## Adjusting biaxial strain in the (001) plane in TiW (Cmmm) until the Fermi velocity matches the target

I am searching for the biaxial strain in the (001) plane that brings the Fermi velocity of TiW (Cmmm) to 4.046 ×10⁵ m/s, within 0.006 ×10⁵ m/s. Each run is a WC calculation in FLEUR MaX-R8.1. The structures are not relaxed at this level. I took them from a PBEsol relaxation done beforehand. The settings open to me are -3, -2, -1 and 0 %, and nothing else.

At 0 % the result is 4.161 ×10⁵ m/s.

My starting point was already at the end of the range, and the result there was too high. That leaves only one direction to go, so the next run was -1 %, which gave 4.127 ×10⁵ m/s.

The last two runs, joined by a straight line, point to about -3.4 %. The closest I can take is -3 %, which gives 4.047 ×10⁵ m/s.

Good enough: the result is within tolerance, and I made three runs in total.